## Pb2SO5 (C2/m): matching a target band gap through the biaxial strain in the (001) plane

In this example we wanted to know at which biaxial strain in the (001) plane the band gap of Pb2SO5 (C2/m) reached 3.210 eV, within 0.005 eV. We answered this with PW91 calculations in VASP. We restricted ourselves to -1, 0, +1 and +2 %, because no calculations could be carried out at any other setting.

At 0 %, the first calculation gave 3.168 eV. We were below the target and did not yet know the direction, so we tested +1 %. The result was 3.134 eV. The last two runs defined a straight line, which met the target at about −1.2 %. We chose −1 % as the nearest setting, and it gave 3.209 eV. This was within the tolerance, so the search stopped here.

For reference, every run from the steps above is collected here in the order it was carried out.

| strain (%) | band gap (eV) |
|---|---|
| 0 | 3.168 |
| 1 | 3.134 |
| −1 | 3.209 |